### Finding the pressure that gives CuBiF4 (R-3m) a desired volume per atom

Calculations with PET-OMat-S in UPET are used to determine the pressure at which CuBiF4 (R-3m) reaches a volume per atom of 13.04 Å³, allowing a deviation of 0.09 Å³. Calculations are available only at 0, 2.5, 5, 7.5 and 10 GPa, so the answer can be given only in terms of these settings.

The search begins at 0 GPa, where the calculation yields 14.73 Å³. The value obtained so far is too high, and since pressure lowers the volume per atom, the next run was placed at 5 GPa, which gave 13.71 Å³.

A linear estimate based on the last two runs puts the target near 8.3 GPa. Since the closest setting available is 7.5 GPa, the run is made there, with a result of 13.34 Å³. From a straight line through the last two results, the target should be reached at about 9.5 GPa, and the run at the nearest available setting, 10 GPa, yields 13.00 Å³. This lies within the tolerance of the target, and the search therefore ends here.